## FeNiPt (P3m1): mean nearest-neighbour distance against biaxial strain in the (0001) plane

The question is what biaxial strain in the (0001) plane brings the mean nearest-neighbour distance of FeNiPt (P3m1) to 2.5076 Å, give or take 0.0006 Å. It is settled by PBEsol calculations in VASP 6.6.1. Calculations are limited to 0, +1, +2 and +3 %.

First run at 0 %: the result is 2.5114 Å. Since the first run sat at the edge of the available settings and its value was too high, the remaining settings all lie on one side. Of these, +2 % is tried next and gives 2.5041 Å. On a linear estimate the target lies at about +1.0 %. The nearest setting that can be used is +1 %. It gives 2.5079 Å. This is close enough, and the search ends.